Target: a density of 6.782 g/cm³ within 0.300 g/cm³, among 11 crystals that contain cobalt. Each candidate was calculated individually with PW91 using SIESTA.

Each candidate is listed below with its mean atomic mass, which was available before the search.

| candidate | structure | mean atomic mass (u) |
|---|---|---|
| CoWP | Pnma | 91 |
| Co3Cu3Sn2 | R-3m | 76 |
| AlCoMo2 | F-43m | 69 |
| ZrHfCoP | P2_1/m | 90 |
| CdCo3O4 | P3m1 | 44 |
| CoAs | NiAs type | 67 |
| MnCoCu5Pd | Pmm2 | 67 |
| Li2MnCoO4 | I-4m2 | 24 |
| Al2CoRu | I4/mmm | 53 |
| FeCoNiPt | Pmmm | 92 |
| ZrCo2Si6 | Immm | 42 |

For crystals that contain cobalt, earlier results indicate that the density tends to be higher when the mean atomic mass is higher. This was used to select the next candidate.

1. For MnCoCu5Pd, the first candidate, the calculated density is 8.947 g/cm³.
2. Too high. Moving to a lower mean atomic mass, the next candidate is CdCo3O4 (44 u), which yields 5.790 g/cm³.
3. A straight line through the last two points reaches the target at a mean atomic mass of about 51 u. Among the candidates not yet calculated, Al2CoRu (53 u) is closest and yields 6.974 g/cm³.

For Al2CoRu, the calculated value of 6.974 g/cm³ meets the target, and the search ends after three runs.